The task is to bring the density of Al4NiRhRu2 (R-3m) to 7.49 g/cm³, within 0.01 g/cm³, by changing the strain along [0001] under uniaxial stress. Each run is a PBE calculation in Quantum ESPRESSO. The available settings are -3, -2, -1 and 0 %. Runs at any other setting are not possible.

The first run, at 0 %, gives 7.45 g/cm³. So far the result is too low. Because stretching a crystal usually lowers its density, the next setting is -1 %. It gives 7.49 g/cm³. The value matches 7.49 g/cm³ within the tolerance, and no further run is needed.